## Selecting from crystals of space group Imm2 by bulk modulus

This entry records a search among 14 crystals of space group Imm2 for one with a bulk modulus of 65.3 GPa, within 6.0 GPa. Candidates are calculated one after another with PBEsol, using the unnamed code. The candidates and their volume per atom, taken from earlier calculations, are shown below.

\begin{tabular}{lr}
\hline
candidate & volume per atom (Å³) \\
\hline
Cu2SiTe3 & 25.40 \\
Ga3Bi2P & 27.27 \\
SiGeSn2O8 & 10.41 \\
Al2GaB2As5 & 18.77 \\
Al2Ga2InN5 & 11.74 \\
MgCdHg3Se5 & 28.14 \\
GeSn2Pb2 & 34.87 \\
ZnSiO3 & 8.74 \\
ZrHfTiN3 & 10.92 \\
SnPb2C3 & 17.47 \\
ScAu7Pt & 16.93 \\
In5As4P & 27.61 \\
Al5As4P & 22.34 \\
Ga5As4P & 22.11 \\
\hline
\end{tabular}

For crystals of space group Imm2, previous results suggest that the bulk modulus is mostly lower when the volume per atom is larger, and the candidates are chosen with this in mind. The first candidate is ZnSiO3, with a bulk modulus of 212.8 GPa. Since this lies above the target, the next candidate is Cu2SiTe3, with a larger volume per atom of 25.40 Å³. It gives 61.8 GPa. This is the crystal being sought, so the search ends here.